Using the unnamed code with PBEsol, we search for the strain along [010] under uniaxial stress at which the minimum direct gap of ZnSnO3 (C2/m) equals 0.78 eV, allowing 0.01 eV. Runs can be performed at 0, +1.2, +2.4 and +3.6 %, but not at any intermediate setting.

Starting at 0 %, we obtain 0.86 eV. The first run used an end setting of the range and gave a value that is too high, so only settings on one side remain. We therefore continue with +2.4 %, which gives 0.78 eV. This matches the target of 0.78 eV within the tolerance, so the search ends.